Question: at which biaxial strain in the (010) plane does the mean nearest-neighbour distance of Cs2HgS2 (Pbam) reach 2.7861 Å, within 0.0020 Å? Calculations with PBEsol in VASP are used to find out. Runs can be done only at -2.4, -1.2, 0, +1.2 and +2.4 %.

Starting at 0 %, the calculation gives 2.8092 Å. So far the value is too high. Known from physics: stretching a crystal usually moves its atoms apart. Next run uses −1.2 % and gives 2.8014 Å.

The last two runs, joined by a straight line, put the target near −3.6 %. Next is −2.4 %, the nearest available, with 2.7851 Å. Target reached, and the search ends after three runs.

The table gives every run from this search, in order of execution.

```
strain (%)  mean nearest-neighbour distance (Å)
0                                        2.8092
−1.2                                     2.8014
−2.4                                     2.7851
```